The search covers 11 single layers, with a target electron affinity of 5.29 eV and a tolerance of 0.05 eV. The electron affinity of one candidate at a time is calculated with LDA in GPAW 26.7.0. Structural relaxation preceded these calculations and was carried out with HSE06+D3.

The table lists the band gap of the candidates, as obtained in earlier calculations.

| candidate | band gap (eV) |
|---|---|
| Sb2Te2Se | 0.588 |
| Ga2SnI6 | 2.191 |
| Al2Se5 | 1.447 |
| AsSe2 | 1.746 |
| CaCl2O4 | 3.216 |
| SiBiTe3 | 1.341 |
| As2Te2S | 0.830 |
| InSiTe3 | 0.782 |
| PdPt3S8 | 1.242 |
| SbSe2 | 1.020 |
| InS | 1.567 |

The choice of candidates follows a trend seen in earlier results for single layers, where a larger band gap mostly goes with a smaller electron affinity.

Candidate 1 is Ga2SnI6, and the result is 4.03 eV. Too low. Moving to a smaller band gap, the next candidate is PdPt3S8 (1.242 eV), with a result of 5.26 eV. This lies inside the tolerance, which identifies this crystal as the one sought.